This workflow looks for the biaxial strain in the (0001) plane that brings the volume per atom of TiSiC2 (R3m) to 12.10 Å³, allowing a deviation of 0.02 Å³, and answers the question with PBE calculations in SIESTA. Runs are possible only at the following settings: -0.75, 0, +0.75 and +1.5 %.

At +1.5 %, the starting point, the result is 12.23 Å³.

It is known that stretching a crystal usually gives it more volume. With the value so far too high, the workflow continues on the side this indicates and calculates 0 %, which yields 11.97 Å³.

A linear estimate based on the last two runs gives about +0.75 %, and the run at the nearest available setting, +0.75 %, results in 12.10 Å³.

Since the result falls inside the tolerance, the search is complete after three runs.